Finding the strain along [001] under uniaxial stress that gives SiGeO4 (P2_1/c) a chosen volume per atom

At which strain along [001] under uniaxial stress does the volume per atom of SiGeO4 (P2_1/c) reach 8.97 Å³, within 0.01 Å³? Calculations with rigid-ion Morse in LAMMPS answer this. The search is limited to the settings 0, +0.75, +1.5 and +2.25 %, since runs are possible there and nowhere else.

At 0 %, the first value is 8.88 Å³. The current result is too low, and stretching a crystal usually gives it more volume. The search therefore continues with +1.5 %, which gives 8.93 Å³. A straight line through the last two runs reaches the target at about +2.70 %. The nearest available setting is +2.25 %, which gives 8.97 Å³. That meets the target within the tolerance, so the search finishes with three runs.

All runs are collected here in the order they were carried out.

```
strain (%),volume per atom (Å³)
0,8.88
1.5,8.93
2.25,8.97
```